The question is which pressure gives ZnSiPbS4 (R3m) a lattice parameter a of 3.4819 Å, allowing 0.0060 Å. It is settled by PBE+D3(BJ) calculations in VASP. Of all possible settings, only 0, 1.5, 3, 4.5 and 6 GPa are covered by calculations.

A first calculation at 0 GPa returns 3.5464 Å.

Given that pressure usually shortens the lattice parameters, and that the present result is too high, the search continues with 1.5 GPa. The value there is 3.5132 Å.

Drawing a straight line through the two latest results puts the target near 2.9 GPa. At 3 GPa, the nearest setting, the result is 3.4845 Å.

Here the result is close enough to 3.4819 Å to fall within the tolerance, which ends the search.